### Screening of crystals of space group P3_221 for a target minimum direct gap

Calculations with r2SCAN in GPAW 26.7.0 are made, candidate by candidate, to find which of 8 crystals of space group P3_221 reaches a minimum direct gap of 1.03 eV within 0.20 eV.

Known values of mean atomic mass for all candidates are given in the following table.

| candidate | mean atomic mass (u) |
|---|---|
| HgS | 116.3 |
| HgSe | 139.8 |
| CdSe | 95.7 |
| SnO2 | 50.2 |
| CO2 | 14.7 |
| S | 32.1 |
| GeO2 | 34.9 |
| SiO2 | 20.0 |

Among crystals of space group P3_221, a higher mean atomic mass has mostly gone with a smaller minimum direct gap in earlier results. The choice of candidate is guided by this.

A value of 2.40 eV is calculated for the first candidate, SnO2. With the result too high, CdSe is calculated next, as its mean atomic mass of 95.7 u is higher. The value obtained is 0.97 eV. The crystal sought is thereby found, and no further candidates are examined.